This search goes through 14 crystals of two elements to find a minimum direct gap of 3.6 eV, within 0.1 eV. We calculate the minimum direct gap with mBJ in VASP 6.6.1 for one crystal at a time. Before these calculations, the crystal structures were relaxed with PBEsol.

Each candidate comes with a known mean atomic mass, as listed below:

| candidate | structure | mean atomic mass (u) |
|---|---|---|
| Si3Ge | Fmm2 | 39.2 |
| Si5Ge2 | Cm | 40.8 |
| GaN | wurtzite | 41.9 |
| SiC3 | R3m | 16.0 |
| MgSe | zinc blende | 51.6 |
| Sb3N5 | Cmcm | 54.4 |
| GeO2 | rutile | 34.9 |
| ZnO | zinc blende | 40.7 |
| Tl2S | P6_3/mmc | 146.9 |
| ZnTe | zinc blende | 96.5 |
| SiO2 | P4_32_12 | 20.0 |
| Ga2O3 | Cmcm | 37.5 |
| InAs | wurtzite | 94.9 |
| SnO2 | P4_2/mnm | 50.2 |

Among crystals of two elements, a higher mean atomic mass mostly goes with a smaller minimum direct gap, as earlier results show. The search uses this to choose its candidates. For Sb3N5, the first candidate, the calculated minimum direct gap is 1.2 eV. Since the value is too low, we choose SiO2, with a lower mean atomic mass of 20.0 u. The calculation gives 8.7 eV. A linear estimate gives a mean atomic mass of about 43.4 u. GaN comes nearest among the remaining candidates, with 41.9 u, and its result is 3.1 eV. The last two points, on a straight line, place the target near a mean atomic mass of 39.9 u. We choose Si3Ge, whose mean atomic mass of 39.2 u comes closest, and obtain 1.0 eV. Here the rule of thumb fails: Si3Ge moves away from the target, which shows that the mean atomic mass is only part of the picture. Since the value is too low, we choose GeO2, with a lower mean atomic mass of 34.9 u. The calculation gives 3.5 eV. This value meets the target of 3.6 eV, so the search has found its crystal.